**Finding a wanted Debye temperature among crystals of four elements**

Which of 13 crystals of four elements has a Debye temperature of 201 K, within 20 K? I calculate the Debye temperature with PBEsol in SIESTA, one candidate at a time. From earlier calculations I already know the volume per atom of each candidate:

| candidate | structure | volume per atom (Å³) |
|---|---|---|
| ZnCdHg2S4 | P-42m | 23.8 |
| Mg2AlAuTe4 | I-42m | 32.0 |
| RbKSn2O3 | R-3m | 22.2 |
| Ca2TaAlO6 | Fm-3m | 11.3 |
| LiYTeSe | P3m1 | 25.1 |
| NaScTeS | R3m | 23.7 |
| YScInN3 | I4mm | 12.9 |
| BaGe2PbO6 | Fm-3m | 11.9 |
| Cs2MgZnF6 | Fm-3m | 14.8 |
| TaNbAg2O6 | R-3 | 11.9 |
| TlAgGeF6 | F-43m | 17.2 |
| Cs2NaYCl6 | Fm-3m | 30.0 |
| Sr2LaTaO6 | R-3 | 15.1 |

I choose the next candidate using a trend from earlier results: in crystals of four elements, a larger volume per atom mostly comes with a lower Debye temperature.

I start with TaNbAg2O6, whose Debye temperature comes out as 343 K. Too high, so the next candidate should have a larger volume per atom. I pick Sr2LaTaO6, with 15.1 Å³, which gives 355 K. With Sr2LaTaO6 the value moved the wrong way, which shows that the volume per atom is not the only thing that matters. The search goes on. Since the value is too high, I choose a crystal with a larger volume per atom, namely RbKSn2O3 at 22.2 Å³. Its result is 260 K. If I draw a straight line through the last two results, the target falls at a volume per atom of about 26.6 Å³. The closest remaining candidate is LiYTeSe, at 25.1 Å³, and it yields 249 K. To bring the value down, I go to a crystal with a larger volume per atom: Cs2NaYCl6 (30.0 Å³). It gives 209 K. This is the crystal I was looking for, so the search ends here.